# Maximum gap near the Fermi level across gallium-doped crystals

This page tracks a search among 8 gallium-doped crystals. The goal is a maximum gap near the Fermi level of 1.2 eV, give or take 0.1 eV. Candidates are calculated one by one with r2SCAN in the unnamed code. We already have distances to the site's neighbours for all candidates from earlier calculations. They are listed below.

| candidate | crystal structure | defect | mean distance to neighbours (Å) |
|---|---|---|---|
| Mg3Zn5O8 | Cm | Ga-doped, cell of 32 atoms | 1.88 |
| Rb2SnCl6 | Fm-3m | Ga-doped, cell of 36 atoms | 2.36 |
| Cs2PtI6 | Fm-3m | Ga-doped, cell of 36 atoms | 2.81 |
| MgSiP2 | I-42d | Ga-doped, cell of 64 atoms | 2.35 |
| SrSiO3 | C2/c | Ga-doped, cell of 30 atoms | 1.83 |
| ZnCd4Te4Se | I-4m2 | Ga-doped, cell of 50 atoms | 2.74 |
| ZnBeTe2 | I-42d | Ga-doped, cell of 32 atoms | 2.77 |
| Rb4Ni3Pd3S8 | C2 | Ga-doped, cell of 36 atoms | 2.34 |

In earlier results for gallium-doped crystals, candidates whose distance to the site's neighbours is larger mostly have a maximum gap near the Fermi level that is smaller. We rely on this when choosing. We start with Ga-doped Rb2SnCl6. The result is 3.0 eV. Since the value is too high, we look for a larger distance to the site's neighbours. Ga-doped ZnBeTe2 has 2.77 Å. It gives 1.2 eV. This crystal matches the target within the tolerance. The search is done.